We seek the pressure at which NbWO5 (I4mm) has a volume per atom of 18.544 Å³ (tolerance 0.060 Å³). The volume per atom is calculated with PBE, using the unnamed plane-wave code. The available settings are 0, 2, 4, 6 and 8 GPa. Runs cannot be performed anywhere else.

A first calculation at 0 GPa yields 18.645 Å³. So far the result is too high, and pressure lowers the volume per atom. This points to 4 GPa, where we obtain 18.099 Å³. With the target between the values at 0 GPa and 4 GPa, we take 2 GPa and find 18.367 Å³. No setting meets the tolerance. The neighbouring settings 0 GPa and 2 GPa give results either side of the target of 18.544 Å³, but neither lies close enough. The nearer is 0 GPa, with 18.645 Å³, and a straight line between the two results reaches 18.544 Å³ at about 0.7 GPa.